We require the biaxial strain in its plane that brings the band gap of LiBiCl4 (single layer) to 2.954 eV (tolerance 0.006 eV). Runs were made with GPAW 26.7.0 at the PBE level. Calculations can only be run at the following settings: -1.5, -0.75, 0, +0.75 and +1.5 %.

Starting at 0 %, the value obtained is 2.882 eV. That is too low. To establish the direction, a second run at −1.5 % was made, giving 2.955 eV. That lies within tolerance, and no further runs are needed.